Which of these 10 crystals that contain aluminium reaches an effective hole mass of 0.265 mₑ, within 0.050 mₑ? Candidates are calculated singly with PBEsol in SIESTA 5.4.2. Below, minimum direct gap for each candidate, taken from earlier calculations.

```
candidate   structure  minimum direct gap (eV)
AlGaInP3         P3m1                      1.2
YAl2InO6        P-3m1                      2.8
Al5InP6            Cm                      1.7
YAl7N8           P3m1                      2.6
Al2Ga3InN6         Cm                      1.9
AlIn4P5            Cm                      1.2
LaYAl2O6       P4/mmm                      3.2
AlGa2As3        I-4m2                      0.9
ScAlIn2O6          R3                      2.5
Al2GaBN4          I-4                      3.0
```

Earlier results for crystals that contain aluminium show minimum direct gap and effective hole mass mostly rising together: a larger minimum direct gap, a larger effective hole mass. The next candidate is chosen accordingly. First, Al2GaBN4. Its effective hole mass comes out as 0.628 mₑ. The result is above the target, so we move to a smaller minimum direct gap and take ScAlIn2O6, at 2.5 eV. Result: 1.579 mₑ. With ScAlIn2O6, the result departs from the target despite the rule of thumb. Minimum direct gap is therefore not everything, and we proceed. To bring the value down, we choose a smaller minimum direct gap. AlGa2As3 has 0.9 eV and gives 0.169 mₑ. Too low, so the next pick has a larger minimum direct gap: AlGaInP3, 1.2 eV, giving 0.244 mₑ. Its value matches 0.265 mₑ within the tolerance, so this is the crystal looked for.